Finding the pressure that gives CoPbH3 (Cmcm) the wanted lattice parameter a

To find the pressure that gives CoPbH3 (Cmcm) a lattice parameter a of 3.298 Å (within 0.002 Å), I ran the unnamed code with rVV10 at several settings. The calculations can only be done at 0, 1, 2, 3 and 4 GPa, so those are the values to pick from.

First I tried 3 GPa. The result was 3.279 Å. The value so far is too low. We know that pressure usually shortens the lattice parameters. So I tried 2 GPa next. It gives 3.286 Å. A linear estimate from the last two runs puts the target near 0.3 GPa. I used 0 GPa, the closest setting available. The result was 3.301 Å. 0 GPa and 2 GPa give results on either side of the target. So I went to 1 GPa in between, which gave 3.293 Å. 0 GPa and 1 GPa are neighbours among the settings. The target of 3.298 Å lies between their results, but neither is within the tolerance. The closest is 0 GPa, with 3.301 Å. A straight line between the two reaches the target at about 0.4 GPa.